We ask at which biaxial strain in the (001) plane the volume per atom of Si3GeO8 (Cmmm) reaches 8.33 Å³ within 0.01 Å³, and answer this with PBEsol calculations in VASP. We compute this quantity only at 0, +0.8, +1.6 and +2.4 %.

At 0 %, the calculation yields 8.24 Å³. Because stretching a crystal usually gives it more volume and the present value is too low, we choose +1.6 % as the next setting. It gives 8.43 Å³. From a linear estimate, the target lies at about +0.76 %. The nearest setting we can use is +0.8 %, and it yields 8.34 Å³. The result meets the tolerance, and no further runs are needed.